Finding the biaxial strain in the (0001) plane that gives PtTe (R-3m) a target mean nearest-neighbour distance

At what biaxial strain in the (0001) plane does PtTe (R-3m) reach a mean nearest-neighbour distance of 2.660 Å, to within 0.001 Å? To find out, we run vdW-DF-cx calculations in SIESTA at several settings. You can choose from 0, +0.5, +1 and +1.5 %. Other settings cannot be run.

At +1 %, the first calculation comes out at 2.655 Å. So far the value is too low, and stretching a crystal usually moves its atoms apart. That points to +1.5 % as the next setting, and it gives 2.660 Å. Since the value is within the tolerance, the workflow stops at this point.